**Searching among crystals of space group R32 for a chosen Debye temperature**

In this example we have 10 crystals of space group R32 and want to find one whose Debye temperature is 396.8 K, within 10.0 K. The Debye temperature is calculated for one candidate at a time, using PBEsol in VASP 6.6.1.

Earlier calculations have already provided the mean nearest-neighbour distance for every candidate, as shown in the table below.

| candidate | mean nearest-neighbour distance (Å) |
|---|---|
| Ni3Se2 | 2.34 |
| YAlO3 | 2.01 |
| V3S2 | 2.26 |
| ZnSnO3 | 2.03 |
| Ta3Al2W3 | 2.60 |
| Nb3Al2W3 | 2.59 |
| W5Mo3 | 2.59 |
| Ta2NbN3 | 2.21 |
| YGaO3 | 2.06 |
| YInO3 | 2.18 |

Earlier results for crystals of space group R32 show that those with a larger mean nearest-neighbour distance mostly have a lower Debye temperature, and we can use this to guide our choice. To get started, we calculate YAlO3 and obtain 599.1 K. This is too high, so we next try a crystal with a larger mean nearest-neighbour distance: Nb3Al2W3, whose mean nearest-neighbour distance is 2.59 Å. It gives 388.4 K. This crystal therefore meets the target of 396.8 K within the tolerance, and the search stops after two runs.